We are looking among 13 crystals of space group F-43m for one with a longitudinal speed of sound of 4.878 km/s, give or take 0.100 km/s. Each candidate is calculated separately with PBEsol in VASP. Listed below is the known mean atomic mass for each of the candidates.

| candidate | mean atomic mass (u) |
|---|---|
| TiInFeCo | 69.4 |
| BaTaSbO6 | 59.6 |
| BaSrScTaO6 | 54.7 |
| Li2AlAg | 37.2 |
| TiTaAlW | 109.9 |
| BeFeCoSi | 38.0 |
| TiAlFeCo | 47.4 |
| Si4GePbN8 | 36.0 |
| TiGaFeCo | 58.1 |
| HfZn4SnO8 | 49.1 |
| AlNiRhRu | 72.4 |
| BeWO4 | 42.8 |
| Be5Pd | 25.2 |

Earlier results for crystals of space group F-43m show that those with a higher mean atomic mass mostly have a lower longitudinal speed of sound. We use this to choose the next candidate.

The first calculation, for BeWO4, gives a longitudinal speed of sound of 5.917 km/s. Too high. We move to a higher mean atomic mass and take BaTaSbO6, with 59.6 u, which gives 7.048 km/s. The result for BaTaSbO6 moved away from the target, against the rule of thumb, so mean atomic mass is not all that counts. We continue. Since that is too high, we choose AlNiRhRu, with a higher mean atomic mass of 72.4 u, and obtain 6.033 km/s. Since that is too high, we choose TiTaAlW, with a higher mean atomic mass of 109.9 u, and obtain 4.839 km/s. So this crystal is the one we were looking for.